The task is to find the share of Se replaced by Te that gives GeSnSe4 (single layer) a lattice parameter b of 6.75 Å, to within 0.02 Å. The runs use MACE-MPA-0 in MACE. Calculations are available only at the following settings: 0, 25, 50, 75 and 100 %.

At 100 %, the result is 6.94 Å. Starting at an extreme setting gave a value above the target. The remaining candidates therefore all lie on one side, and 75 % is tried next. The result is 6.85 Å.

A straight line through the last two runs reaches the target at about 47 %. The nearest available setting is 50 %, which gives 6.75 Å. The search is complete, since the result now meets the target of 6.75 Å within the tolerance. It used three runs.

The runs described above are gathered here, with the earliest first.

```json
[
  {"share replaced (%)": 100, "b (Å)": 6.94},
  {"share replaced (%)": 75, "b (Å)": 6.85},
  {"share replaced (%)": 50, "b (Å)": 6.75}
]
```